## Locating a wanted Young's modulus among crystals of four elements

This entry searches 10 crystals of four elements for a Young's modulus of 88.1 GPa within 3.0 GPa, calculating one candidate at a time by PET-OMat-S in UPET.

I list the mean nearest-neighbour distance of each candidate as found in earlier calculations.

| candidate | mean nearest-neighbour distance (Å) |
|---|---|
| Ti2Ni2PtSi (P2_1/m) | 2.4256 |
| ZrTaSiGe (Pmm2) | 2.6707 |
| AlPbAsSe (P4/mmm) | 2.8578 |
| SrAg2BiP (I4mm) | 2.8374 |
| Al2Ga3Sb3N2 (Cm) | 2.1930 |
| KBa2PCl2 (P-6m2) | 3.2159 |
| MgZn3Cd2O6 (Cm) | 2.0340 |
| Mg2HgSe2S (I-4m2) | 2.5620 |
| LaZnAuSb2 (P3m1) | 2.8111 |
| LuScFe4O8 (C2/m) | 1.9928 |

Among crystals of four elements, a larger mean nearest-neighbour distance has mostly gone with a lower Young's modulus in earlier results. I let this guide which candidate to try.

For LaZnAuSb2, the first candidate, the result is 61.8 GPa. Since the result lies below the target, I choose a candidate with a smaller mean nearest-neighbour distance. It is Mg2HgSe2S (2.5620 Å), and the result is 44.7 GPa. Contrary to the rule of thumb, Mg2HgSe2S lands further from the target. The mean nearest-neighbour distance evidently does not decide everything, and the search goes on. To bring the value up I take MgZn3Cd2O6, whose mean nearest-neighbour distance of 2.0340 Å is smaller. It yields 88.9 GPa. This is the crystal I was looking for.